Here the task is to find, among 12 carbon-doped crystals, a crystal whose maximum gap near the Fermi level is 2.8 eV, with a tolerance of 0.1 eV. Each candidate is calculated separately with LDA, running VASP 6.6.1. Earlier calculations give me the distance to the site's neighbours for each candidate, as follows.

```
candidate	crystal structure	defect	mean distance to neighbours (Å)
Mg2SiGeN4	Pc	C-doped, cell of 32 atoms	2.02
ScAlInN3	P3m1	C-doped, cell of 24 atoms	2.17
Ge2SiN4	Pm	C-doped, cell of 28 atoms	1.85
Si9Ge3N16	P1	C-doped, cell of 28 atoms	1.82
AlGaB2N4	P3m1	C-doped, cell of 32 atoms	1.54
GaAs	wurtzite	C-doped, cell of 36 atoms	2.01
GaAl3N4	P3m1	C-doped, cell of 32 atoms	1.94
ZrBrN	–	C-doped, sheet, cell of 24 atoms	2.15
BN	I-4m2	C-doped, −2% biaxial strain in the (001) plane, cell of 32 atoms	1.56
AlN	wurtzite	C-doped, cell of 36 atoms	1.94
Si5GeN8	Pm	C-doped, cell of 42 atoms	1.80
ScGaN2	R-3m	C-doped, cell of 28 atoms	2.17
```

Earlier results for carbon-doped crystals show that those with a larger distance to the site's neighbours mostly have a smaller maximum gap near the Fermi level. I use this to guide my choice.

To begin, I calculate C-doped BN and obtain a maximum gap near the Fermi level of 3.8 eV. Too high, then. I move to C-doped Si5GeN8, whose distance to the site's neighbours is larger at 1.80 Å, and get 2.8 eV. C-doped Si5GeN8 meets the target of 2.8 eV with 2.8 eV, after two runs.